**Going through crystals of space group Pm to hit a chosen effective electron mass**

Here we have 11 crystals of space group Pm, and we want the one whose effective electron mass is 0.19 mₑ, within 0.01 mₑ. We'll compute effective electron mass candidate by candidate with PBEsol in VASP.

From earlier calculations we already know the minimum direct gap for every candidate. The table lists them.

```
candidate,minimum direct gap (eV)
AlGa4In3N8,0.8
Mg2Zn3Cd3O8,0.5
AlIn7AsP7,0.6
Si2GeSnO8,2.3
In6AsP5,0.4
Ga2InBN4,1.3
AlGaSbP,0.4
Mg2ZnCdTe4,1.2
Al2Ga4SbP5,0.5
Rb2S3N2O3,1.3
ZrZnAl2N4,2.5
```

In crystals of space group Pm, the trend from earlier results is that the effective electron mass is mostly larger where the minimum direct gap is larger. We'll let that guide the choice.

Our first calculation is for AlIn7AsP7, and it gives 0.06 mₑ. This is too low. A crystal with a larger minimum direct gap is next. This is Mg2ZnCdTe4, with a minimum direct gap of 1.2 eV. It gives 0.11 mₑ. From a straight line through the last two results, the target sits at about 2.2 eV in minimum direct gap. Nearest of the remaining candidates is Si2GeSnO8 (2.3 eV), which gives 0.33 mₑ. The value being too high, the search turns to Ga2InBN4, which has a smaller minimum direct gap (1.3 eV). Its calculated value is 0.19 mₑ. That's within the tolerance of the target, so we have found our crystal.